Tuning the density of Li3PO4 (Pmn2_1) by biaxial strain in the (100) plane

The question considered here is the biaxial strain in the (100) plane at which Li3PO4 (Pmn2_1) attains a density of 2.43 g/cm³, with a tolerance of 0.01 g/cm³. Calculations with PBE, carried out in ABINIT 10.8.3, are used to answer it. Calculations are available only at -1.5, -0.75, 0, +0.75 and +1.5 %.

At 0 %, the starting point, the calculation gives 2.40 g/cm³. So far the result is too low. It is known that stretching a crystal usually lowers its density. The search therefore moves to −1.5 %, and the result there is 2.45 g/cm³. A straight line through the two most recent results suggests the target near −0.90 %. The closest available setting is at −0.75 %, and there the value is 2.43 g/cm³. This satisfies the tolerance. The search therefore ends, having required three runs in total.